**Target mean nearest-neighbour distance of Ti3NbSi2C2 (Pmm2): scan over biaxial strain in the (010) plane**

The question was at which biaxial strain in the (010) plane the mean nearest-neighbour distance of Ti3NbSi2C2 (Pmm2) would come to 2.274 Å, with a tolerance of 0.001 Å. Calculations with PBEsol in GPAW 26.7.0 were used to answer it. The available settings were -0.5, 0, +0.5 and +1 %, and no runs were made at other values.

The search began with a run at -0.5 % and a result of 2.265 Å. The next setting followed from physics: stretching a crystal usually moves its atoms apart. As the value was too low, we ran +0.5 %, which gave 2.274 Å. With this result inside the tolerance, the search was complete after two runs.